We searched 16 crystals that contain bismuth for a maximum zone-centre phonon frequency without LO shift of 397 cm⁻¹ (tolerance 30 cm⁻¹), calculating one candidate after another with SevenNet-0 in SevenNet.

Each candidate's mean atomic mass, already known, is given below.

| candidate | structure | mean atomic mass (u) |
|---|---|---|
| ScSn2BiO6 | Imm2 | 59 |
| ScFeBi2O6 | R3 | 61 |
| Ca2TaBiO6 | Pmm2 | 57 |
| NiBiO3 | R-3c | 63 |
| Ba2NbBiO6 | Pmm2 | 67 |
| Sr3Bi4 | Fdd2 | 157 |
| InBiSO2 | I4mm | 78 |
| Ag2BiSb | P-6m2 | 137 |
| MgSnBi2O6 | Cm | 66 |
| KHf2BiO6 | Amm2 | 70 |
| Sn3Bi | I-42d | 141 |
| AlIn4BiP4 | Cm | 82 |
| HfPtBi | I4mm | 194 |
| Ba3Ca3InBiO2 | P-4m2 | 89 |
| TaBi2SbO8 | Cm | 71 |
| Sc2FeBiO6 | R3 | 45 |

The choice is guided by earlier results for crystals that contain bismuth: in these, a higher mean atomic mass usually comes with a lower maximum zone-centre phonon frequency without LO shift.

The first candidate is ScFeBi2O6, with a maximum zone-centre phonon frequency without LO shift of 596 cm⁻¹. That is too high, so next is a crystal with a higher mean atomic mass: Ba3Ca3InBiO2, at 89 u. It gives 320 cm⁻¹. A straight line through the last two results puts the target at a mean atomic mass of about 81 u. Of those left, AlIn4BiP4 comes nearest (82 u), and it gives 397 cm⁻¹. That identifies the crystal sought, and no further candidates are needed.